## Selection of a crystal by ionisation energy from films that contain titanium

This search looked for an ionisation energy of 7.71 eV, within 0.10 eV, among 14 films that contain titanium. The ionisation energy was computed candidate by candidate with PBEsol in VASP.

Values of band gap for all candidates were available from earlier calculations and are tabulated below.

```
candidate          crystal structure                    film  band gap (eV)
MgTiO3(001)                     C2/m                   6.4 Å           3.08
Hf3TiO8(001)                    Immm                  10.1 Å           1.52
HfTiO4(100)                  P-42_1m                   7.1 Å           2.58
TiTaO4(110)                   I4_1md                   9.5 Å           0.17
BaTiAg2Se4(001)                 I222                   4.2 Å           1.58
Ti2GeSnO8(001)                  Immm                   9.8 Å           1.36
HfTiTeO3(001)                      –  7 Å, Te at the surface           0.49
BaSrTiSnO6(100)                  I-4                  11.3 Å           2.50
CaTiO3(100)                     Pnma                  10.9 Å           2.74
Ti3Se2O4(001)                      –  7 Å, Se at the surface           0.62
ZrTiO4(010)                       Pc                   5.0 Å           3.27
SrMgTi2O6(0001)                    –  9 Å, Sr at the surface           2.48
MgTiNi2Bi2(11-20)                R3m                   4.3 Å           0.28
HfTiSe4(110)                I4_1/amd                   6.2 Å           0.89
```

For films that contain titanium, earlier results indicated that the ionisation energy was mostly higher when the band gap was larger. Candidates were picked on that basis.

The first candidate was Hf3TiO8(001), with a calculated ionisation energy of 6.89 eV. Below target, so the search moved to a larger band gap: BaSrTiSnO6(100) (2.50 eV) gave 6.11 eV. For BaSrTiSnO6(100), the value went the wrong way despite the rule of thumb. The band gap alone did not decide the outcome, and the search went on. Since the value fell short of the target, ZrTiO4(010) was chosen for its larger band gap of 3.27 eV. Its result was 7.70 eV. This crystal met the target, so the search stopped here.